Selecting from crystals of space group P6_3mc by band gap

Among 12 crystals of space group P6_3mc, we look for a band gap of 1.4 eV, within 0.2 eV. The band gap of each candidate is calculated in turn, with PBEsol in the unnamed code.

We do know one thing in advance: the mean atomic mass of each candidate, listed below.

```
candidate	mean atomic mass (u)
MgS	28.18
MgSe	51.64
HgS	116.33
SnCl	77.08
SrO	51.81
SnS2	60.94
LiBH4	3.63
LiGeN	31.19
LiCoO2	24.47
ScHO2	19.49
H4NF	6.17
PbI2	153.67
```

Earlier results for crystals of space group P6_3mc show that those with a higher mean atomic mass mostly have a smaller band gap. We use this to guide the choice.

We start with H4NF. Its band gap is 6.2 eV. The result is above the target, so the next candidate should have a higher mean atomic mass. We take HgS, whose mean atomic mass is 116.33 u, and get 0.0 eV. The linear estimate gives a mean atomic mass of about 91.46 u. The nearest candidate left is SnCl, whose mean atomic mass is 77.08 u, and its result is 0.0 eV. To bring the result up, we pick a crystal with a lower mean atomic mass, namely SrO at 51.81 u. The calculation gives 2.5 eV. Drawing a straight line through the two latest results, we expect the target at a mean atomic mass of about 62.93 u. We take SnS2, at 60.94 u, and obtain 1.3 eV. This result agrees with 1.4 eV within the tolerance, and the search ends with this crystal after five runs.